**In-plane stress of SrCaTi2O6 (Cmmm) as a function of biaxial strain in the (001) plane**

The question addressed here is at which biaxial strain in the (001) plane the in-plane stress of SrCaTi2O6 (Cmmm) comes to −5.40 GPa, allowing a deviation of 0.50 GPa. Calculations with rigid-ion Morse, run in LAMMPS, are used to answer it. The settings available for runs are -2, -1, +1 and +2 %, and each run uses exactly one of them.

The first run, at −1 %, gives −2.70 GPa. The result up to here was too high. Given that more stretching needs more tensile stress, the appropriate next setting was −2 %, and it gave −5.57 GPa. As this lies within the tolerance of the target, the search ended at this point. If the runs are interpolated, exactly −5.40 GPa is expected at about −1.94 %.